Task: among 9 films with (001) faces that contain tellurium, find one whose surface energy is 0.862 J/m², within 0.020 J/m². The surface energy comes from SevenNet-0 calculations in SevenNet 0.13.0, done one at a time. For each candidate, the mean nearest-neighbour distance is already known from previous calculations. The table lists these values.

```
candidate      crystal structure    film  mean nearest-neighbour distance (Å)
LaSbTe(001)               P4/nmm   9.4 Å                                3.256
PbTe(001)              rock salt   9.7 Å                                3.182
FeTe2(001)                  Pnnm   9.6 Å                                2.462
LaTe(001)              rock salt   6.4 Å                                3.212
ReTeS(001)                 F-43m   5.1 Å                                2.483
RuTe2(001)                  Pa-3  12.8 Å                                2.613
Rh3Te4(001)                 C2/m  11.9 Å                                2.599
Nb4AlTe8(001)              F-43m  11.2 Å                                2.711
InTe(001)              rock salt   9.4 Å                                3.027
```

The search relies on a trend seen in earlier results for films with (001) faces that contain tellurium. Those with a larger mean nearest-neighbour distance mostly have a lower surface energy. Rh3Te4(001) is calculated first. The result is 0.780 J/m². The value lies below the target, so the next candidate needs a smaller mean nearest-neighbour distance. ReTeS(001), with 2.483 Å, gives 0.261 J/m². Contrary to the rule of thumb, ReTeS(001) takes the value away from the target. So the mean nearest-neighbour distance does not settle everything. The search proceeds. Since the value is too low, FeTe2(001) is chosen next for its smaller mean nearest-neighbour distance, 2.462 Å. It gives 0.857 J/m². The result meets the target value 0.862 J/m². This crystal is the one sought, found after three runs.